At which share of Si replaced by Ge does the volume per atom of Si (diamond) reach 22.642 Å³, within 0.200 Å³? We answer this with PBE calculations in CP2K 2026.2. We can only run the calculations at 0, 37.5, 62.5, 75 and 100 %.

We start at 0 %. The result is 20.405 Å³.

The first run used an end setting and gave a value that was too low. Only settings on one side remain. The next is 37.5 %, which gives 21.620 Å³.

The last step went the right way but not far enough. The next run, at 62.5 %, gives 22.515 Å³.

The value is close enough. The search ends after three runs.

Here are all the runs, in the order they were carried out.

```
share replaced (%),volume per atom (Å³)
0,20.405
37.5,21.620
62.5,22.515
```